The task: find one of 11 films with (11-20) faces whose surface energy is 1.25 J/m², within 0.04 J/m². We calculate candidates one by one with SevenNet-l3i5 in SevenNet. The table below shows the mean nearest-neighbour distance for each candidate, taken from earlier calculations.

| candidate | crystal structure | film | mean nearest-neighbour distance (Å) |
|---|---|---|---|
| Cd5Te2SeS2(11-20) | R3m | 6.5 Å | 2.6309 |
| ZnAu(11-20) | NiAs type | 8.1 Å | 2.6511 |
| ZrSiC2(11-20) | R3m | 8.2 Å | 1.9525 |
| MgAlInO4(11-20) | R3m | 5.0 Å | 1.9155 |
| CoAgAs2(11-20) | P-3m1 | 5.7 Å | 2.4089 |
| SiC3(11-20) | R3m | 4.3 Å | 1.5438 |
| Fe3Co2Ni(11-20) | P-3m1 | 8.0 Å | 2.3811 |
| ZnSiN2(11-20) | R3m | 9.2 Å | 1.7739 |
| MnFeSeS(11-20) | R3m | 7.0 Å | 2.3488 |
| Si2GeC(11-20) | R3m | 5.1 Å | 2.0107 |
| AlBiO3(11-20) | R3c | 8.1 Å | 1.9316 |

For films with (11-20) faces, earlier results link the two properties: when the mean nearest-neighbour distance is larger, the surface energy is mostly lower. We choose candidates with this in mind.

The first candidate is ZnAu(11-20). Its surface energy comes out as 0.58 J/m².

The value falls short. We choose MnFeSeS(11-20), whose mean nearest-neighbour distance of 2.3488 Å is smaller. The calculation yields 0.28 J/m².

Here the guide does not hold. MnFeSeS(11-20) moves away from the target, so the mean nearest-neighbour distance is not the whole story. We go on. We need a higher value, so we move to a smaller mean nearest-neighbour distance. ZnSiN2(11-20) has 1.7739 Å and gives 1.03 J/m².

A straight line through the last two results puts the target at a mean nearest-neighbour distance of about 1.6053 Å. SiC3(11-20) comes nearest among those left, with 1.5438 Å. It gives 1.27 J/m².

This is the crystal we are looking for, so the search ends.